## ZnSnO2 (P4mm): setting the change in volume per atom by pressure

At which pressure does the change in volume per atom of ZnSnO2 (P4mm) reach -5.5 %, within 0.4 %? Calculations with r2SCAN+rVV10 in VASP answer this. Sampling is restricted to 1.5, 3, 4.5 and 6 GPa, with nothing in between.

At 3 GPa, the first run gives -9.2 %. With the value below target and no direction yet known, a run at 4.5 GPa follows and yields -12.0 %. Following a straight line through the last two runs leads to about 1.0 GPa. At 1.5 GPa, nearest to that, the result is -5.5 %. This falls within the tolerance, so the search for -5.5 % ends with three runs.